The question is which of 12 crystals that contain zirconium has a bulk modulus of 250 GPa, to within 6 GPa. The bulk modulus is calculated for one candidate at a time with PET-OMAD-S in UPET.

The table below gives the formation energy of every candidate, taken from earlier calculations.

| candidate | formation energy (eV/atom) |
|---|---|
| ZrTi2TaSi4Ge4 (C222) | -0.5496 |
| ZrW2 (cubic Laves) | -0.1338 |
| ZrTe (WC type) | -0.9917 |
| ZrHf2C2N (P3m1) | -1.3733 |
| ZrTi4Nb3N8 (R3m) | -1.6636 |
| Zr4ZnAg (Cmmm) | -0.1433 |
| ZrSi (Cmcm) | -1.0289 |
| ZrHfNbN3 (Imm2) | -1.7129 |
| ZrHf3Ti2C3N3 (P31m) | -1.2838 |
| Zr2VCN2 (P3m1) | -1.3935 |
| ZrTa3Si4 (Pm) | -0.6502 |
| Zr2SiGe (P2_1/m) | -0.9712 |

Previous results suggest that, for crystals that contain zirconium, the bulk modulus is mostly lower where the formation energy is higher. Candidates are picked with this in mind.

1. First up is ZrW2, which gives 209 GPa.
2. As the result is below the target, the next candidate should have a lower formation energy. ZrTa3Si4, at -0.6502 eV/atom, comes out at 174 GPa.
3. The result for ZrTa3Si4 moved away from the target, against the rule of thumb, so formation energy is not all that counts. The search goes on. Since that is too low, ZrHf3Ti2C3N3 is run next for its lower formation energy (-1.2838 eV/atom). It gives 228 GPa.
4. The last two results, joined by a straight line, point to a formation energy of about -1.5419 eV/atom. Running ZrTi4Nb3N8 (-1.6636 eV/atom), the nearest remaining, gives 267 GPa.
5. A straight line through the last two results puts the target at a formation energy of about -1.4980 eV/atom. Of those left, Zr2VCN2 (-1.3935 eV/atom) is nearest, and it gives 249 GPa.

This is the crystal we were looking for, so the search stops here.